The target is an ionisation energy of 4.677 eV for PbSe (rock salt), with a tolerance of 0.007 eV. The thickness of a film with (110) faces is varied, and each setting is calculated with PBE in GPAW. Only the values 4.4, 8.8, 13.2 and 17.6 Å can be sampled in the calculations.

The first run, at 17.6 Å, gives 4.655 eV.

Run one used the outermost setting, and the value came out too low. The remaining settings are all on one side. The search moved to 8.8 Å. This run gave 4.700 eV.

The runs at 8.8 Å and 17.6 Å lie on either side of the target. The next setting, 13.2 Å, lies between them and gives 4.677 eV.

This meets the target of 4.677 eV within the tolerance. The search ends.

The runs are collected in the table that follows, in the order they were carried out.

```
thickness (Å)  ionisation energy (eV)
17.6                            4.655
8.8                             4.700
13.2                            4.677
```